The aim is to identify which of 12 crystals that contain carbon has a density of 3.367 g/cm³, to within 0.200 g/cm³. The density is calculated with r2SCAN+rVV10 in VASP 6.6.1, one candidate at a time. The mean atomic mass of each candidate is already known and is listed in the following table.

| candidate | structure | mean atomic mass (u) |
|---|---|---|
| SiGe3C2 | P3m1 | 45.00 |
| SiC | P6_3mc | 20.05 |
| ZrC | rock salt | 51.62 |
| TaBiC2 | P6_3mc | 103.49 |
| Hf2CS2 | I4/mmm | 86.62 |
| TiNbC2 | P4/mmm | 41.20 |
| GePbC | P-3m1 | 97.28 |
| Si4GeSnC4 | P3m1 | 35.17 |
| CuAgC4N6 | Amm2 | 25.29 |
| Si3C | P3m1 | 24.07 |
| CO2 | Pbcn | 14.67 |
| SiSnC2 | P-6m2 | 42.70 |

Among crystals that contain carbon, a higher mean atomic mass has generally been found to accompany a higher density in earlier results. The selection of candidates is guided accordingly. Starting with SiSnC2, the calculated density is 4.163 g/cm³. To lower the result, a candidate with a lower mean atomic mass is selected, namely Si4GeSnC4 (35.17 u). It yields 4.413 g/cm³. The result for Si4GeSnC4 moved away from the target, contrary to the rule of thumb, which shows that the mean atomic mass is not the only factor. Since the result exceeds the target, the next candidate is chosen with a lower mean atomic mass. This is SiC, with a mean atomic mass of 20.05 u, and its calculation yields 3.234 g/cm³. This crystal is therefore the one that was sought, and the search ends after three runs.